The basal-plane Drude plasma energy of TiAl (P4/mmm) as a function of biaxial strain in the (001) plane, with a search for a target value

Using r2SCAN in the unnamed plane-wave code, I searched for the biaxial strain in the (001) plane that gives TiAl (P4/mmm) a basal-plane Drude plasma energy of 5.08 eV, within 0.01 eV. Runs were possible only at -1.5, 0, +1.5 and +3 %, so the answer is limited to these settings.

My first run is at 0 % and yields 5.21 eV.

Too high so far. Since a single run does not fix the direction, I run at +3 % as well and get 5.08 eV.

That is close enough to the target of 5.08 eV, and the search ends here.